# Control of the share of Cl replaced by Br to set the lattice parameter a of SrHCl (P4/nmm)

Calculations with PBEsol (VASP) are used to find the share of Cl replaced by Br that brings the lattice parameter a of SrHCl (P4/nmm) to 4.151 Å, within 0.006 Å. Calculations are available only at the following settings: 0, 25, 50, 75 and 100 %.

The search starts at 25 %, giving 4.091 Å. The value falls short of the target, and the direction of change is not yet known. A run at 75 % gives 4.151 Å. This lies within the tolerance, and the search ends.